Question: at which share of Mo replaced by Ta does the volume per atom of MoN (WC type) reach 10.54 Å³, within 0.04 Å³? Calculations with RPBE in Quantum ESPRESSO 7.5 are used to find out. Calculations are limited to 0, 33.3, 66.7 and 100 %.

At 100 % the result is 11.04 Å³.
Too high on the first run, which already used an extreme setting. The remaining choices all lie on one side. Trying 33.3 %: 10.54 Å³.
That is within the tolerance of the target, so the search stops here.